Which strain along [110] under uniaxial stress gives TiO2 (I4_1/amd) the wanted transverse strain

To find the strain along [110] under uniaxial stress at which TiO2 (I4_1/amd) has a transverse strain of 0.468 % (within 0.090 %), I ran PBEsol calculations in VASP 6.6.1. Runs are restricted to the following settings: -2, -1, +1 and +2 %.

I started at +1 %, which gives -0.426 %. So far the value is too low. The next setting follows from the fact that a crystal that is stretched in one direction usually shrinks across it, which points to -2 %. Its result is 0.885 %. A straight line through the last two runs reaches the target at about -1.0 %. The nearest available setting is -1 %, which gives 0.438 %. That meets the target within the tolerance, and the search ends there.